Here the aim was a maximum zone-centre phonon frequency without LO shift of 727.6 cm⁻¹, within 20.0 cm⁻¹, among 14 crystals of four elements. Each candidate was calculated in turn at the r2SCAN+rVV10 level in the unnamed code. The mean nearest-neighbour distance of each candidate, known from earlier calculations, is listed in the following table.

\begin{tabular}{lrr}
\hline
candidate & structure & mean nearest-neighbour distance (Å) \\
\hline
YAlBN3 & P3m1 & 1.7847 \\
Y2ScAlO6 & P-6m2 & 2.0075 \\
HfGe2SnO6 & P4/mmm & 2.1711 \\
Ge2TeSe2S & P3m1 & 2.5665 \\
TiSnSeS3 & P3m1 & 2.5170 \\
La2TiPbO6 & R-3 & 2.0995 \\
CaZr2PbO6 & Cmmm & 2.1804 \\
Al4TeSe2S & P3m1 & 2.4710 \\
Sc3BiTe2Se4 & Cm & 2.7456 \\
CaHfAl2O6 & P4/mmm & 1.9581 \\
ReWTeS3 & P2\_1/m & 2.4350 \\
Ba2NbAlO6 & Fm-3m & 2.1400 \\
ZrTiGe2O6 & I4mm & 1.9448 \\
HfAl2SnO6 & P4/mmm & 1.9732 \\
\hline
\end{tabular}

Earlier results for crystals of four elements show that those with a larger mean nearest-neighbour distance mostly have a lower maximum zone-centre phonon frequency without LO shift, and this trend guided the choice of candidates. The first candidate, YAlBN3, gives a maximum zone-centre phonon frequency without LO shift of 1067.4 cm⁻¹. With the value above the target, we turned to CaZr2PbO6, whose mean nearest-neighbour distance is larger at 2.1804 Å, giving 766.6 cm⁻¹. Next, ReWTeS3 was chosen for its larger mean nearest-neighbour distance of 2.4350 Å, since the previous value was too high. It yields 407.4 cm⁻¹. With the results in hand and the search rule applied, the wanted crystal is expected to have a mean nearest-neighbour distance between 2.1804 Å and 2.4350 Å. Among the candidates not yet tried, none lies in that range, and the search therefore ends here. The closest value was found for CaZr2PbO6, namely 766.6 cm⁻¹.